For CuGe3Te4 (Cmmm), the pressure is varied until the lattice parameter b lies within 0.0300 Å of 11.6318 Å. The lattice parameter b at each setting is calculated with PBE in GPAW. Runs are available only at 0, 2, 4, 6 and 8 GPa.

At 0 GPa, the starting point, the result is 11.7206 Å.

Because pressure usually shortens the lattice parameters, a value that is too high calls for a move toward 4 GPa. That run gives 11.4690 Å.

The last two results, joined by a straight line, point to about 1.4 GPa. We run the nearest available setting, 2 GPa, and obtain 11.5839 Å.

The target of 11.6318 Å lies between the results for the neighbouring settings 0 GPa and 2 GPa, but neither is within the tolerance. The closest is 2 GPa, with 11.5839 Å. A straight line between the two results reaches the target at about 1.3 GPa.

The runs described above are summarized below in chronological order.

```
pressure (GPa),b (Å)
0,11.7206
4,11.4690
2,11.5839
```